For TiO2 (P2_1/c), I look for the thickness of a film with (001) faces at which the mean nearest-neighbour distance comes to 1.811 Å, within 0.001 Å, using PBEsol in Quantum ESPRESSO. Keep in mind that the setup allows 4.9, 7.4, 9.9 and 12.3 Å and nothing else.

The first result, at 12.3 Å, is 1.840 Å. The first run was made at an extreme of the available settings, and the value obtained was too high. Only the settings on one side therefore remain, and 7.4 Å is taken next. It gives 1.826 Å. The step helps but falls short, so 4.9 Å is next. It gives 1.811 Å. That result is close enough to 1.811 Å, and the search ends after three runs.